Here the question was which of 12 crystals of space group Pm reaches a mean nearest-neighbour distance of 1.9454 Å, to within 0.0200 Å. The candidates were done one after another with PBEsol in VASP 6.6.1.

The mean atomic mass of every candidate was known beforehand. Here it is:

```
candidate     mean atomic mass (u)
Na2AsPH8O10                     15
Co6NiRh                         64
Ti4Ni4Si3Ge                     49
TiCo4Ni3Si4                     48
LaLu2YO6                        67
Si3Ge3P8                        39
Al2Ga2PN3                       33
Ti3NbSi3Ge                      49
CsRbGe2Cl6                      58
Al5CoNi2CuIr                    57
Sc2Br3Cl3                       54
Mg2ZnNiO4                       30
```

Among crystals of space group Pm, a higher mean atomic mass has mostly gone with a larger mean nearest-neighbour distance in earlier results. I used that to guide the choice.

The first candidate is TiCo4Ni3Si4, and its mean nearest-neighbour distance comes out at 2.3069 Å. That is too high, so the next candidate should have a lower mean atomic mass: Al2Ga2PN3, with a mean atomic mass of 33 u. It gives 1.9664 Å. From a linear estimate based on the last two results, a mean atomic mass of about 32 u is needed. Among the remaining crystals Mg2ZnNiO4, at 30 u, is nearest to that. It gives 1.9508 Å. That is close enough to 1.9454 Å, so the search stops with this crystal.